I looked for the biaxial strain in the (111) plane that brings the strain normal to the plane of C (diamond) to 0.130 %, within 0.020 %, using AM05 in SIESTA 5.4.2 and trying one setting after another. I should add that I can only run the calculations at -2.4, -1.2, +1.2 and +2.4 % and at nothing in between.

To begin with I tried +2.4 %, which gave −0.218 %.

The value so far was too low, and since a crystal that is stretched in a plane usually gets thinner across it, the next setting had to lie on the side that corrects this. I chose +1.2 %, which gave −0.117 %.

On a straight line through the previous two points the target falls at about −1.7 %. Taking the nearest setting, −1.2 %, gave 0.121 %.

Since this lies within the tolerance, the search was complete after three runs.